Which share of Ni replaced by Pt gives CoNi3 (Cu3Au type) the lattice parameter a we want?

For CoNi3 (Cu3Au type), which share of Ni replaced by Pt gives a lattice parameter a of 3.83 Å, within 0.02 Å? I find out by running PET-OMat-S calculations in UPET. Runs are available at 0, 16.7, 83.3 and 100 % and at no other setting.

My first run, at 0 %, gives 3.51 Å.

My first run already used a setting at one end of the range, and its value came out too low. That leaves only settings on one side, so I try 83.3 % next. It gives 3.83 Å.

This meets the target of 3.83 Å within the tolerance, and the search stops.